### Volume per atom of In3CuAg2Sn2 (Pm) as a function of biaxial strain in the (100) plane

For In3CuAg2Sn2 (Pm), we searched for the biaxial strain in the (100) plane at which the volume per atom equals 21.54 Å³ to within 0.03 Å³, using PBEsol as implemented in VASP. Only the settings -1.5, 0, +1.5 and +3 % are accessible in these calculations.

The search begins at +3 %, with a result of 21.91 Å³. At this point the value is too high. It is known that stretching a crystal usually gives it more volume. Following this, we chose +1.5 %, which gives 21.75 Å³. A straight line through the last two runs reaches the target at about −0.5 %. The nearest available setting is 0 %, which gives 21.55 Å³. That result lies within the tolerance, so the search stops after three runs.

Each run mentioned in the text appears in the table below, arranged in the order of calculation.

```
strain (%)  volume per atom (Å³)
3                          21.91
1.5                        21.75
0                          21.55
```